This section seeks the pressure that brings the volume per atom of Al2PN (P3m1) to 14.363 Å³ within 0.050 Å³, using a series of r2SCAN calculations in GPAW. The set of settings at which calculations were possible is limited to 0, 2.5, 5 and 7.5 GPa.

The starting point is 0 GPa, for which the calculation returns 15.023 Å³. Given that the present result is too high, and given that pressure lowers the volume per atom, the appropriate next setting is 2.5 GPa. It gives 14.730 Å³. A linear estimate from the last two runs places the target near 5.6 GPa. The closest setting that can be used is 5 GPa, and there the value is 14.462 Å³. The value approached the target without reaching it, so the setting is taken further, to 7.5 GPa, where the result is 14.216 Å³. No available setting meets the target. The target of 14.363 Å³ lies between the results for the neighbouring settings 5 GPa and 7.5 GPa, yet neither result falls within the tolerance. The closer of the two is 5 GPa, with 14.462 Å³. Linear interpolation between them reaches the target at approximately 6.0 GPa.